# Finding the biaxial strain in the (10-10) plane that gives ZnS (P6_3mc) a chosen maximum zone-centre phonon frequency without LO shift

Using HISS in the unnamed plane-wave code, we look for the biaxial strain in the (10-10) plane that brings the maximum zone-centre phonon frequency without LO shift of ZnS (P6_3mc) to 373 cm⁻¹, within 1 cm⁻¹. The set of allowed settings is limited to -3.6, -2.4, -1.2 and 0 %.

We start at 0 %. This gives 356 cm⁻¹. The first run used a setting at one end of the range, and its value came out too low. Only settings on one side remain, so the next run uses -1.2 %. It gives 362 cm⁻¹. From the last two runs, a linear estimate gives about -3.4 %. The run at -3.6 %, the nearest setting available, yields 373 cm⁻¹. With this result close enough to 373 cm⁻¹, the search ends after three runs.